A search among crystals that contain tin for a given band gap

The task is to find, among 17 crystals that contain tin, a crystal with a band gap of 3.39 eV, within 0.10 eV. Candidates are calculated one at a time with PBE in GPAW 26.7.0. All structures were relaxed with LDA before these calculations. The mean atomic mass of each candidate is already known and is listed below.

| candidate | structure | mean atomic mass (u) |
|---|---|---|
| Sr2TiSnO6 | P4/mmm | 43.78 |
| Si3SnO8 | R3m | 27.58 |
| SiGeSn2 | Pmm2 | 84.53 |
| Sn2Pb2Te2SeS | P4/mmm | 127.26 |
| Li6Zn2Ir6GeSn | Fmm2 | 94.82 |
| Mn2Al2SnPb | P4mm | 81.62 |
| Si2Sn | I4_1/amd | 58.29 |
| TiSnPb2O6 | P4/mmm | 67.70 |
| Ge9Sn | Cm | 77.24 |
| K2Sn2O3 | R-3m | 51.94 |
| ZrSnO4 | Cmmm | 45.66 |
| MoSn2 | P6_222 | 111.12 |
| GaInCd3SnO8 | Cm | 54.89 |
| ZrTiSn2S2O4 | I4mm | 50.46 |
| Rb2Sn2O3 | R-3m | 65.19 |
| Hf3SnO8 | P-43m | 65.18 |
| Zr3Ag3Sn2 | P4mm | 104.34 |

The choice of candidates follows a trend seen in earlier results for crystals that contain tin, where a higher mean atomic mass mostly goes with a smaller band gap.

For Si2Sn, the first candidate, the band gap comes out as 0.00 eV.

Since the value falls short of the target, a crystal with a lower mean atomic mass is chosen next. This is Sr2TiSnO6, at 43.78 u, which gives 3.08 eV.

The value lies below the target, so Si3SnO8, whose mean atomic mass is lower at 27.58 u, is calculated next. It gives 3.34 eV.

This lies inside the tolerance, which identifies this crystal as the one sought.